Using PBE in CP2K 2026.2, we search for the pressure at which the density of TaAl3 (I4/mmm) equals 6.99 g/cm³, give or take 0.02 g/cm³. Since calculations could be done at 0, 3, 6 and 9 GPa only, the question must be answered among these values.

A first calculation at 0 GPa yields 6.83 g/cm³.
6 GPa is the next choice: the value is too low, and pressure raises the density. It yields 7.12 g/cm³.
From a straight line through the two latest points, the target should lie at roughly 3.3 GPa. A run at 3 GPa, the nearest setting to this, yields 6.98 g/cm³.
This lies within the tolerance, so 6.99 g/cm³ counts as reached after three runs in total.